Crystals of space group R32 screened by minimum direct gap

Task: among 9 crystals of space group R32, find one with a minimum direct gap of 0.986 eV (tolerance 0.100 eV). Method: r2SCAN, in VASP, one candidate per run. Each candidate, with its mean atomic mass, which is already known:

```
candidate	mean atomic mass (u)
LaYAl2O6	37.8
BaHfAl2O6	46.6
ZrAl2PbO6	44.8
RbBe2BO3F2	22.3
RbZn2BBr2O3	48.3
SrTiBi2O6	64.9
LuAlO3	50.0
KBe2BCl2O3	20.8
AlInO3	38.0
```

In earlier results for crystals of space group R32, the minimum direct gap is mostly smaller where the mean atomic mass is higher. This is used to select among the candidates. The first candidate is ZrAl2PbO6. Its minimum direct gap: 3.073 eV. The result exceeds the target. Next: LuAlO3, whose mean atomic mass is higher (50.0 u). Result: 4.962 eV. The result for LuAlO3 moved away from the target, against the rule of thumb. So mean atomic mass is not all that counts. The search continues. Since the last result is too high, the next candidate has a higher mean atomic mass: SrTiBi2O6, at 64.9 u, giving 0.930 eV. The target is 0.986 eV, and this crystal meets it. Total: three runs.